The question considered here is which of 12 crystals of space group P-31m reaches an elastic constant C11 of 274.7 GPa to within 10.0 GPa. Calculations in SevenNet with SevenNet-0 address it, candidate by candidate. Earlier calculations provide the mean nearest-neighbour distance for every candidate. These values are collected below.

```
candidate  mean nearest-neighbour distance (Å)
Sn6O                                     2.435
Na5Pb2O6                                 2.188
Li2SnF6                                  2.022
ZrGe2O6                                  1.937
Hg2SnF6                                  2.345
V6CN2                                    2.012
Ta6CN2                                   2.180
PbAs2O6                                  1.952
NiAs2O6                                  1.892
Nb6AsC5                                  2.272
NiSb2O6                                  2.035
Ag2SnF6                                  2.125
```

Earlier results for crystals of space group P-31m show that those with a larger mean nearest-neighbour distance mostly have a lower elastic constant C11. This tendency guides the choice of candidates here.

The search begins with ZrGe2O6, for which the calculation gives 348.6 GPa. Since the result exceeds the target, the next candidate is chosen with a larger mean nearest-neighbour distance. This is NiSb2O6, with a mean nearest-neighbour distance of 2.035 Å, and its calculation yields 267.8 GPa. With this result, the crystal sought has been found, the target of 274.7 GPa having been met after two runs.